## Finding the biaxial strain in the (10-10) plane that gives Co7Si2Ge2 (P3m1) a chosen density

In this part I wanted to find out at which biaxial strain in the (10-10) plane the density of Co7Si2Ge2 (P3m1) reaches 8.44 g/cm³, within 0.01 g/cm³. To answer this I ran calculations with LDA in the unnamed code. I could only run the calculations at -1, 0, +1 and +2 %.

I began with a run at 0 %, which gave 8.36 g/cm³. Because stretching a crystal usually lowers its density, and my value was too low, I tried -1 % next and obtained 8.44 g/cm³. The result is within the tolerance, which ended the search after two runs.